# Band gap among crystals of space group P-43m

Search across 10 crystals of space group P-43m. Target band gap: 5.8 eV ± 0.2 eV. Each candidate is run with GLLB-SC in GPAW. All structures were relaxed with r2SCAN before these calculations.

The table lists the known mean atomic mass of each candidate.

```
candidate  mean atomic mass (u)
Be4TeSe3                     50
Ga3BN4                       35
GaB3N4                       20
Mg3ZnSe4                     57
Mg3ZnTe4                     81
AlIn3As4                     84
Sc3AlN4                      27
Mg3ZnS4                      33
Zn3CdSe4                     78
AlB3As4                      45
```

The choice follows a trend seen before in crystals of space group P-43m. A higher mean atomic mass there mostly means a smaller band gap.

1. Run 1, Sc3AlN4: 4.6 eV.
2. The result is below target, so GaB3N4, with a lower mean atomic mass of 20 u, is next. It gives 5.9 eV.

This crystal is the one the search was looking for.